### Finding the share of P replaced by As at which Ca2PI (R-3m) reaches a target volume per atom

Which share of P replaced by As gives Ca2PI (R-3m) a volume per atom of 28.97 Å³? We accept results within 0.06 Å³. The calculations use UPET 0.3.1 with PET-OMAD-S. The available settings are 0, 33.3, 66.7 and 100 %. Runs at any other setting are not possible.

The first setting is 0 %. It gives 28.53 Å³.
The first setting lies at the end of the range. Its value is too low. So the search continues on the one side that is left, with 66.7 %. This gives 29.37 Å³.
A linear estimate puts the target at about 35 %. We choose the nearest setting, 33.3 %. The run gives 28.95 Å³.
That is within the tolerance, so the search stops here.